# Finding a crystal with a target band gap among crystals that contain aluminium

I ask which of 12 crystals that contain aluminium has a band gap of 0.8 eV, within 0.2 eV, and calculate the band gap one candidate at a time with HSEsol in VASP. All structures were relaxed with PBE prior to the calculations reported here.

Below, the candidates are listed with their mean atomic mass, which is already known.

| candidate | mean atomic mass (u) |
|---|---|
| AlGaIn4P6 (Cm) | 61.82 |
| Al2Ga3Sb5 (R3m) | 87.19 |
| Y2AlInN4 (I-4m2) | 46.96 |
| ScAlGaInO6 (R3) | 35.25 |
| Al5InSb6 (P31m) | 81.69 |
| GaAlAs2 (R3m) | 61.64 |
| AlInAg2O4 (C2/m) | 52.69 |
| AlIn2AsP2 (P3m1) | 65.58 |
| Al2AsP (P2_13) | 39.96 |
| Al2SbP (P3m1) | 51.67 |
| Sc3AlO6 (R3) | 25.78 |
| Al2GaInN4 (P3m1) | 36.82 |

I guide the selection by a trend seen in earlier results for crystals that contain aluminium: a higher mean atomic mass mostly comes with a smaller band gap.

1. I start with GaAlAs2, whose band gap comes out as 1.4 eV.
2. The result exceeds the target. I therefore choose AlIn2AsP2, whose mean atomic mass is higher at 65.58 u, and obtain 1.2 eV.
3. The value lies above the target, so I select Al5InSb6, with a higher mean atomic mass of 81.69 u. I find 1.4 eV.
4. Contrary to the rule of thumb, Al5InSb6 lies further from the target, which shows that the mean atomic mass alone does not decide the outcome. With the result above the target, I move to Al2Ga3Sb5, whose mean atomic mass of 87.19 u is higher. The calculation gives 0.7 eV.

This crystal matches the target of 0.8 eV within the tolerance, so it is the one I was looking for. The search took four runs.